**Finding a target maximum zone-centre phonon frequency without LO shift among crystals that contain molybdenum**

Among 12 crystals that contain molybdenum, I searched for one with a maximum zone-centre phonon frequency without LO shift within 20 cm⁻¹ of 654 cm⁻¹, calculating the candidates one at a time with SevenNet-l3i5 in SevenNet 0.13.0. Values of the mean nearest-neighbour distance from earlier calculations are available for all candidates. They are listed here.

```
candidate      structure  mean nearest-neighbour distance (Å)
WMo3Si8             C2/m                                2.604
W2MoSi6             C2/m                                2.606
HfWMo2N4            P2/m                                2.197
TaMo2C2N           P-3m1                                2.179
ZrCo6Mo             Pmm2                                2.460
Cr2MoO9             Cmmm                                1.843
Zr3AlMo2N6          P3m1                                2.209
MoSiH2O6             R-3                                1.547
LaMoSb3             Pbcm                                2.949
CrMoC2              R-3m                                2.097
WMo2Si2Ge4          C2/m                                2.666
RuMoSi      half-Heusler                                2.502
```

I relied on a trend seen in earlier results for crystals that contain molybdenum: where the mean nearest-neighbour distance is larger, the maximum zone-centre phonon frequency without LO shift mostly falls.

For the first candidate, RuMoSi, the maximum zone-centre phonon frequency without LO shift is 319 cm⁻¹.

The result lies below the target, so the next candidate was CrMoC2, with a smaller mean nearest-neighbour distance of 2.097 Å. Its result is 648 cm⁻¹.

So this is the crystal that the search was meant to find, reached after two runs.